### Finding the thickness of a film with (10-10) faces that gives Mg2SnS3 (P-3m1) the wanted electron affinity

At which thickness of a film with (10-10) faces does the electron affinity of Mg2SnS3 (P-3m1) reach 3.03 eV, within 0.02 eV? I ran WC calculations in SIESTA to find out. Before these calculations, the structures had been relaxed with r2SCAN. The settings we could run are 6.6, 9.8, 13.1 and 16.4 Å. Nothing in between was computed.

At 13.1 Å the result is 2.98 eV.

That's too low, and one run doesn't show which way to go, so the next is at 6.6 Å. It gives 3.56 eV.

Since the target falls between 6.6 Å and 13.1 Å, I tried 9.8 Å in between and got 3.02 eV.

That meets the target of 3.03 eV within the tolerance. The search is finished.